Calculations with MACE-MPA-0, carried out in MACE, are used to find the share of Co replaced by Fe at which YCo2B2 (I4/mmm) has a volume per atom of 12.137 Å³, to within 0.030 Å³. At settings other than 0, 25, 50, 75 and 100 %, no runs could be done.

The calculation at 75 % serves as a starting point and gives 12.276 Å³. The result exceeds the target, and one run alone does not show which way the setting should change. A second run at 100 % gives 12.417 Å³. A straight line fitted through the two latest points meets the target near 50 %. The closest setting available, 50 %, yields 12.134 Å³. The deviation from the target is now within the tolerance, and the search is concluded.